The aim here is to find the pressure at which Al3Pt2 (P-3m1) has a change in volume per atom of -6.382 %, within 0.300 %, using PET-OMat-S calculations in UPET 0.3.1. Calculations can be carried out only at 4, 8, 12 and 16 GPa, so any answer is restricted to these settings.

The search begins with a run at 4 GPa. The result is -2.480 %. The first run used a setting at the end of the available range, and its result was too high. Only settings on one side therefore remain, and the next to try is 8 GPa, which gives -4.635 %.

A straight line through the last two runs reaches the target at about 11.2 GPa. The nearest available setting is 12 GPa, which gives -6.543 %. That is within the tolerance of the target value, and no further runs are needed.